Which of 9 crystals that contain lead has a minimum direct gap of 1.2 eV, within 0.1 eV? To find out, the minimum direct gap was calculated for one candidate after another with LDA in VASP. The crystal structures had already been relaxed with HSE06 before these calculations were done.

For each candidate, the known mean atomic mass is shown in the table below.

| candidate | structure | mean atomic mass (u) |
|---|---|---|
| SnPbO3 | I4/mcm | 74.78 |
| Nb6PbO16 | Amm2 | 44.37 |
| Pb2TeSe | C2/m | 155.24 |
| ScTaPb2O6 | I4/m | 73.63 |
| ScTaPb2O6 | P2_1/c | 73.63 |
| SnPb6Te7 | R-3m | 161.08 |
| ScTaPb2O6 | Fm-3m | 73.63 |
| MgPb2S3 | Immm | 89.15 |
| SnPb4TeSe4 | R3m | 139.10 |

Among crystals that contain lead, previous results show that the minimum direct gap is mostly smaller where the mean atomic mass is higher, so the choice was guided by the mean atomic mass. I began with Pb2TeSe, which gives 0.5 eV. The result falls short of the target, so SnPb4TeSe4 was chosen for its lower mean atomic mass (139.10 u). It gives 0.2 eV. Contrary to the rule of thumb, SnPb4TeSe4 is further from the target, so other factors besides the mean atomic mass must play a part. The search continues. Since the result is too low, I moved to MgPb2S3, whose mean atomic mass is lower at 89.15 u, and this gives 1.2 eV. This is close enough to 1.2 eV to meet the tolerance, so this crystal is the one that was wanted.